Goal: a band gap of 3.39 eV (tolerance 0.10 eV) among 14 crystals of four elements. Method: r2SCAN in GPAW 26.7.0, one candidate per run. Before these calculations, I relaxed all structures with PBEsol. The candidates and their known mean atomic mass are as follows.

```json
[
  {"candidate": "PdPtSiGe", "structure": "Pmn2_1", "mean atomic mass (u)": 100.6},
  {"candidate": "ZrHfCo4Si4", "structure": "C2/m", "mean atomic mass (u)": 61.8},
  {"candidate": "Cd4TeSeS2", "structure": "P3m1", "mean atomic mass (u)": 90.0},
  {"candidate": "Al4GaHgSe8", "structure": "F-43m", "mean atomic mass (u)": 72.1},
  {"candidate": "ZrTiMoC", "structure": "P-6m2", "mean atomic mass (u)": 61.8},
  {"candidate": "AlGa2InO6", "structure": "P-3m1", "mean atomic mass (u)": 37.7},
  {"candidate": "AlGaInP3", "structure": "P3m1", "mean atomic mass (u)": 50.7},
  {"candidate": "ZrCuSiP", "structure": "P4/nmm", "mean atomic mass (u)": 53.5},
  {"candidate": "K2TaNbO6", "structure": "P4/mmm", "mean atomic mass (u)": 44.8},
  {"candidate": "HfSnPb2O6", "structure": "Amm2", "mean atomic mass (u)": 80.8},
  {"candidate": "HfSi2GeO8", "structure": "Cmm2", "mean atomic mass (u)": 36.3},
  {"candidate": "MgZnSi2O6", "structure": "R3", "mean atomic mass (u)": 24.2},
  {"candidate": "ScNbGe2Te8", "structure": "Cm", "mean atomic mass (u)": 108.7},
  {"candidate": "AlGaAsP", "structure": "Pm", "mean atomic mass (u)": 50.7}
]
```

Among crystals of four elements, earlier results indicate that a higher mean atomic mass usually comes with a smaller band gap. This tells me which candidate to try. Starting candidate: AlGaInP3, result 1.57 eV. The result is below the target. Next came MgZnSi2O6, with a lower mean atomic mass of 24.2 u, which gave 5.41 eV. The two latest results, joined by a straight line, point to a mean atomic mass of roughly 38.1 u. I chose AlGa2InO6, whose mean atomic mass of 37.7 u is closest, and got 2.84 eV. From a straight line through the last two results, the target lies at a mean atomic mass of about 34.8 u. The run for HfSi2GeO8, the nearest remaining candidate at 36.3 u, gave 3.36 eV. This is the crystal the search was meant to find, and no further candidates need checking.